It is asked which of 8 single layers has an electron affinity of 3.824 eV, within 0.090 eV. The electron affinity is calculated with r2SCAN+D3(BJ) in GPAW for one candidate at a time. Prior to these calculations, the structures had been relaxed with r2SCAN.

The table below lists the band gap of the candidates, as obtained in earlier calculations.

\begin{tabular}{lr}
\hline
candidate & band gap (eV) \\
\hline
Al3Se2S & 2.3 \\
InSe & 1.9 \\
BiSbTe2Se & 0.9 \\
SnO & 3.4 \\
MgO & 3.5 \\
InTe & 1.9 \\
InS & 2.2 \\
Bi2Sb2TeSe5 & 0.9 \\
\hline
\end{tabular}

In earlier results for single layers, the electron affinity mostly falls as the band gap rises, a larger band gap going with a smaller electron affinity. This trend guides the selection.

1. The first candidate is SnO, for which an electron affinity of 2.385 eV is obtained.
2. Since the value falls short of the target, a candidate with a smaller band gap is chosen, namely InS (2.2 eV). The calculation yields 4.412 eV.
3. From a straight line through the two most recent results, a band gap of about 2.5 eV is expected to meet the target. The next candidate is Al3Se2S, whose band gap of 2.3 eV comes closest, and the result is 3.825 eV.

This crystal is therefore the one that was sought, and the search ends.